Screening crystals of four elements for a chosen formation energy

Target: a formation energy of −1.45 eV/atom, with a tolerance of 0.09 eV/atom, from a pool of 11 crystals of four elements. We calculate candidates one by one with r2SCAN+D3(BJ)-ATM in the unnamed plane-wave code. Earlier calculations give the mean nearest-neighbour distance of each candidate. The table below lists them.

\begin{tabular}{lr}
\hline
candidate & mean nearest-neighbour distance (Å) \\
\hline
Ba2TaBiO6 (Fm-3m) & 2.23 \\
CdBiClO2 (P2\_1/m) & 2.24 \\
Ga4TeSe2S (Cm) & 2.44 \\
Zn8Te2Se3S3 (P3m1) & 2.40 \\
Mg3ZnSn2O8 (R-3m) & 2.00 \\
KNaNb2O6 (R3m) & 2.04 \\
Sc2AlGaN4 (Cm) & 2.10 \\
Al2Ga2InP5 (Imm2) & 2.38 \\
As2SeSBr2 (P2\_1/m) & 2.50 \\
Al2InBSb4 (R3m) & 2.54 \\
HfZn2SiO6 (R3) & 1.86 \\
\hline
\end{tabular}

In earlier results for crystals of four elements, the formation energy was mostly higher where the mean nearest-neighbour distance was larger. This tells us which candidate to try next.

The first candidate is HfZn2SiO6, and its formation energy comes out as −2.60 eV/atom.

Too low. We move to a larger mean nearest-neighbour distance and take Sc2AlGaN4, with 2.10 Å, which gives −1.47 eV/atom.

So this crystal is the one we were looking for.